### Searching crystals of space group P3m1 that contain carbon for the desired elastic constant C13

The aim here is to find which of 9 crystals of space group P3m1 that contain carbon has an elastic constant C13 of 77.15 GPa within 6.00 GPa, calculating the elastic constant C13 with PET-OMat-S in UPET 0.3.1 for one candidate at a time.

The table below lists the formation energy of each candidate, as known from earlier calculations.

| candidate | formation energy (eV/atom) |
|---|---|
| Hf2Si4Ge5C | 0.3059 |
| Si4GeSn2C5 | 0.3539 |
| HfSi5SnC5 | 0.1272 |
| ZrHf2C2N | -1.3156 |
| Si3Sn2C | 0.3627 |
| TaRuCN | -0.0864 |
| VSi5C6 | -0.1466 |
| Ta2Nb3MoC6 | -0.4563 |
| TaMo2CN2 | -0.5479 |

Earlier results for crystals of space group P3m1 that contain carbon show that those with a higher formation energy mostly have a lower elastic constant C13, and this guided the choice of candidates.

1. Starting with ZrHf2C2N, the calculation yields 129.65 GPa.
2. To bring the value down, the search moves to a higher formation energy and takes TaMo2CN2 (-0.5479 eV/atom), which gives 194.46 GPa.
3. The value for TaMo2CN2 runs counter to the rule of thumb and moves away from the target, so the formation energy alone does not settle the matter, and the search continues. To bring the value down, the search moves to a higher formation energy and takes Si4GeSn2C5 (0.3539 eV/atom), which gives 76.62 GPa.

This is the crystal the search was looking for, so no further candidates were examined.